### Which of the crystals that contain hydrogen has the wanted formation energy

The task is to find, among 10 crystals that contain hydrogen, one with a formation energy of -0.43 eV/atom, within 0.05 eV/atom. Candidates are calculated one by one with PET-MAD-S 1.6 in UPET 0.3.1. Earlier calculations give the volume per atom for each candidate. The values are listed below.

| candidate | volume per atom (Å³) |
|---|---|
| AgHF2 (R-3m) | 13.85 |
| Sr2ZnH6 (I4/mmm) | 11.81 |
| Mg3AsH3 (Pm-3m) | 17.12 |
| LiAgH2 (R-3m) | 9.46 |
| CuBiH4 (R-3m) | 10.26 |
| NaLiH4N2 (Fdd2) | 9.26 |
| Na2HCl (R-3m) | 18.50 |
| LaH2 (fluorite) | 15.22 |
| BaScGeH (P-6m2) | 22.93 |
| ScTaH2 (Pmmm) | 11.29 |

The choice is guided by earlier results. For crystals that contain hydrogen, a larger volume per atom mostly means a lower formation energy.

For the first candidate, BaScGeH, the formation energy is -0.70 eV/atom. The value falls short. A smaller volume per atom should help, so Na2HCl (18.50 Å³) is next. It gives -1.15 eV/atom. With Na2HCl, the value went the wrong way. The volume per atom alone does not decide the outcome. We go on. Since the result is too low, the next choice is AgHF2, with a smaller volume per atom of 13.85 Å³. The calculation gives -1.40 eV/atom. The result for AgHF2 moved away from the target, against the rule of thumb. So the volume per atom is not all that counts. The search continues. Since the result is too low, the next choice is NaLiH4N2, with a smaller volume per atom of 9.26 Å³. The calculation gives -0.46 eV/atom. Its result lies within the tolerance of the target value, -0.43 eV/atom. This crystal is the one sought.